We have 11 films with (110) faces that contain gold and want one with a work function of 5.050 eV, within 0.040 eV. The work function is calculated for one candidate at a time, with PBEsol using VASP.

Earlier calculations already give the mean nearest-neighbour distance of each candidate, as listed in the table below.

```
candidate        crystal structure                     film  mean nearest-neighbour distance (Å)
ZrAuPd(110)                      –  10 Å, Pd at the surface                                 2.72
Cu2Au(110)                       –   8 Å, Au at the surface                                 2.52
TiAg2Au(110)                P4/mmm                    4.8 Å                                 2.78
AuSn4(110)                    Ccce                    5.7 Å                                 2.77
AuSn3(110)                  P4/mmm                    6.3 Å                                 2.75
AuPt(110)                        –   8 Å, Au at the surface                                 2.76
Ni2AuBi(110)               Heusler                    8.9 Å                                 2.61
InAuSn2(110)                     –   7 Å, In at the surface                                 2.99
AgAu2Sn3(110)                    –  15 Å, Ag at the surface                                 2.94
Ni4AuPt(110)                     –   8 Å, Au at the surface                                 2.42
Ni4Au2SiSn(110)                  –   9 Å, Si at the surface                                 2.46
```

Since earlier results for films with (110) faces that contain gold show that a larger mean nearest-neighbour distance mostly goes with a smaller work function, we can use the mean nearest-neighbour distance to guide the choice.

Our first choice is Ni4AuPt(110), and its work function turns out to be 5.162 eV. This is too high, so a crystal with a larger mean nearest-neighbour distance comes next: Ni4Au2SiSn(110), with 2.46 Å. It gives 5.112 eV. Joining the last two results with a straight line points to a mean nearest-neighbour distance near 2.51 Å. The closest remaining candidate is Cu2Au(110), at 2.52 Å, which yields 5.056 eV. Since the result lies within the tolerance of the target, this is the crystal we were searching for.